Calculations at the PET-OMat-S level with UPET 0.3.1 were used to find the pressure for which the mean nearest-neighbour distance of SiGe5N8 (Pm) equals 1.77 Å to within 0.01 Å. No runs are possible at settings other than 0, 5, 10 and 20 GPa.

A first run at 0 GPa gave 1.82 Å. The value obtained so far was too high. Since pressure usually brings the atoms closer together, the search moved to 10 GPa, which gave 1.79 Å. A linear estimate from the previous two runs suggests 16.7 GPa. Accordingly, 20 GPa was chosen as the nearest available setting, yielding 1.77 Å. The target of 1.77 Å is thus met within the tolerance, and the search was concluded after three runs.

The runs described above are summarized below in chronological order.

| pressure (GPa) | mean nearest-neighbour distance (Å) |
|---|---|
| 0 | 1.82 |
| 10 | 1.79 |
| 20 | 1.77 |